**Finding the pressure that gives Ta3VO10 (Pm) a wanted volume per atom**

The task: find the pressure at which Ta3VO10 (Pm) has a volume per atom of 11.70 Å³, to within 0.06 Å³. Each run is an LDA calculation in VASP 6.6.1. Keep in mind that runs can be done at 0, 3, 6 and 12 GPa and nowhere in between.

A first run at 0 GPa gives 12.95 Å³. Because pressure lowers the volume per atom, a value that is too high points to 3 GPa. That run gives 12.58 Å³. From the last two runs, a linear estimate puts the target at about 10.1 GPa. At 12 GPa, the nearest available setting, the result is 11.70 Å³. The search is done: 12 GPa gives 11.70 Å³, close enough to 11.70 Å³. It took three runs.